Which of 12 crystals that contain zinc has an effective electron mass of 0.30 mₑ, to within 0.02 mₑ? The effective electron mass is obtained candidate by candidate from PBE calculations in Quantum ESPRESSO. The table below lists the minimum direct gap of each candidate, taken from earlier calculations.

| candidate | structure | minimum direct gap (eV) |
|---|---|---|
| ZnCdTe2 | Pmm2 | 0.73 |
| ZnCd3Te3Se | R3m | 0.35 |
| MgZnCd2O4 | P3m1 | 0.39 |
| MgZn5O6 | R3 | 1.16 |
| Zn4BeSe5 | I-4m2 | 1.50 |
| TiZn2GeO6 | R3 | 2.76 |
| Zn2SiGeN4 | Pc | 2.47 |
| Cs6ZnCdBr10 | I-42m | 3.27 |
| Zn3TeSeS | Cm | 0.97 |
| Zn3CdSe2S2 | P3m1 | 0.69 |
| Zn5Te3Se2 | R3m | 0.50 |
| Zn2Al3GaO8 | Cm | 2.23 |

In earlier work on crystals that contain zinc, crystals with a larger minimum direct gap were mostly found to have a larger effective electron mass. The search uses this tendency to select candidates.

Calculated first, TiZn2GeO6 has an effective electron mass of 0.91 mₑ.

This is too high, so a crystal with a smaller minimum direct gap is taken next: ZnCd3Te3Se, whose minimum direct gap is 0.35 eV. It gives 0.05 mₑ.

By a linear estimate, the target corresponds to a minimum direct gap of about 1.05 eV. Zn3TeSeS, whose minimum direct gap of 0.97 eV is nearest among the remaining candidates, yields 0.10 mₑ.

The value lies below the target. The search therefore moves to Zn4BeSe5, with a larger minimum direct gap of 1.50 eV, and obtains 0.12 mₑ.

A result below the target calls for a crystal with a larger minimum direct gap. The next candidate, Zn2Al3GaO8 (2.23 eV), gives 0.30 mₑ.

The result matches the target of 0.30 mₑ within the tolerance, so this is the crystal that was looked for.